### Setting the minimum direct gap of Ba2HgB2O6 (R-3m) by pressure

Target: a minimum direct gap of 1.83 eV for Ba2HgB2O6 (R-3m), to within 0.02 eV, by varying the pressure. Calculations were done with PBE in VASP. Only 0, 2.5, 5 and 7.5 GPa can be used as settings for the runs.

Starting at 2.5 GPa, we obtain 1.67 eV. The value lies below the target, so a second point at 7.5 GPa was calculated to fix the direction. It gives 1.84 eV. This is close enough to 1.83 eV, and the search ends after two runs. Interpolated between the runs, 7.21 GPa would give 1.83 eV exactly.